For AlHO2 (Cmc2_1), the number of layers is varied until the minimum direct gap is within 0.01 eV of 5.11 eV. All runs use r2SCAN+rVV10 in VASP. Crystal structures were relaxed with r2SCAN+D3(BJ) before these calculations. No runs are provided outside the set 1, 2, 3 and 5 layers.

At 5 layers, the first calculation yields 5.15 eV.

The search started at an end of the setting range. That run gave a value above the target, so the remaining candidates all lie on one side of it. 3 layers is next and gives 5.14 eV.

The previous step was too small. Going further, to 2 layers, gives 5.11 eV.

The result matches 5.11 eV within the tolerance. The search ends after three runs.